### A search over strain along [001] under uniaxial stress for a target volume per atom in Sc3In2N5 (C2/m)

At which strain along [001] under uniaxial stress does Sc3In2N5 (C2/m) reach a volume per atom of 11.922 Å³, within 0.008 Å³? We determine this by PBE calculations with Quantum ESPRESSO 7.5. The runs can only be carried out at the following settings: -2.25, -1.5, -0.75 and 0 %.

We begin with 0 %, which yields 12.083 Å³. Known from physics: stretching a crystal usually gives it more volume. With the current value too high, the search moves to -1.5 % and obtains 11.976 Å³. A straight line through the two latest points gives about -2.26 %. We run the nearest available setting, -2.25 %, and get 11.924 Å³. This lies within the tolerance around the target of 11.922 Å³, so the search ends after three runs.